The question is which of 14 films that contain antimony has an electron affinity of 4.19 eV, within 0.03 eV. I calculate the electron affinity with HSE06 in VASP, one candidate at a time. I relaxed the crystal structures beforehand with PBE, a different method from the one behind these values. Here is the band gap for each candidate, as known from earlier calculations.

| candidate | crystal structure | film | band gap (eV) |
|---|---|---|---|
| AlGaSbP(11-20) | P3m1 | 8.3 Å | 1.85 |
| Ga3Sb2P(100) | I-4m2 | 8.5 Å | 1.03 |
| AlGa2SbAs2(11-20) | P3m1 | 4.2 Å | 2.18 |
| GaIn2Sb3(100) | I-4m2 | 6.9 Å | 0.78 |
| Al2Ga2SbAs3(11-20) | R3m | 10.4 Å | 1.31 |
| Ga2BiSb(110) | I-42d | 4.5 Å | 1.34 |
| GaAlSb2(11-20) | R3m | 4.4 Å | 1.83 |
| GaIn2SbP2(11-20) | P3m1 | 4.3 Å | 2.22 |
| GaSb(110) | zinc blende | 6.6 Å | 0.73 |
| Na2BiSbO4(100) | C2 | 14.7 Å | 2.38 |
| Sb2Te2Se(010) | Pm | 14.7 Å | 0.73 |
| Al4SbAsP2(010) | Cm | 10.1 Å | 1.34 |
| In3SbP2(010) | Imm2 | 13.1 Å | 1.01 |
| Al2SbAs(11-20) | R3m | 10.6 Å | 1.15 |

Earlier results for films that contain antimony show that those with a larger band gap mostly have a smaller electron affinity, and I use that to guide the choice.

The first candidate is Ga2BiSb(110), with an electron affinity of 3.62 eV. Too low, so I move to a smaller band gap. GaSb(110) has 0.73 eV and comes out at 4.25 eV. From the last two results, a straight line gives about 0.79 eV for the band gap. I take GaIn2Sb3(100) (0.78 eV), the nearest candidate left, and get 4.17 eV. That is within the tolerance, so this is the crystal the search was for.